Screening of films with (110) faces that contain silver for a chosen surface energy

Calculations with PBE (unnamed code) were run on one candidate after the other to find which of 12 films with (110) faces that contain silver has a surface energy of 1.085 J/m², with a tolerance of 0.050 J/m².

Earlier calculations provide the mean nearest-neighbour distance of each candidate, as given in the table below.

```
candidate      crystal structure    film  mean nearest-neighbour distance (Å)
AgSe(110)            zinc blende  14.8 Å                                2.546
ZnAgPt2(110)              P4/mmm   6.1 Å                                2.671
Al3Ag(110)                  P2/c  14.3 Å                                2.774
Mg2ZnAg(110)             Heusler   9.4 Å                                2.868
ScAg2(110)                I4/mmm  12.6 Å                                2.901
Co2CuAg(110)                P4mm   5.7 Å                                2.459
MgTiTlAg(110)              F-43m   7.2 Å                                2.853
AlAgSe2(110)               I-42d  10.7 Å                                2.442
AgGaS2(110)                I-42d  10.2 Å                                2.330
NiCuAgSn(110)              F-43m   8.9 Å                                2.631
Cs2YAgF6(110)              Fm-3m   6.6 Å                                2.347
TaAgS3(110)                 Cmcm   6.6 Å                                2.427
```

In earlier results for films with (110) faces that contain silver, a larger mean nearest-neighbour distance usually came with a higher surface energy. Candidates were selected with this in mind.

To begin, TaAgS3(110) is taken, giving a surface energy of 0.670 J/m². Below target. Next is NiCuAgSn(110), chosen for its larger mean nearest-neighbour distance (2.631 Å), with the result 0.727 J/m². Since the value falls short, a candidate with a larger mean nearest-neighbour distance comes next. That is MgTiTlAg(110) (2.853 Å), which gives 0.807 J/m². Since the value is below the target, the next choice is ScAg2(110), whose mean nearest-neighbour distance is larger at 2.901 Å. The result is 1.073 J/m². The search thus ends with this crystal, which meets the target within the tolerance.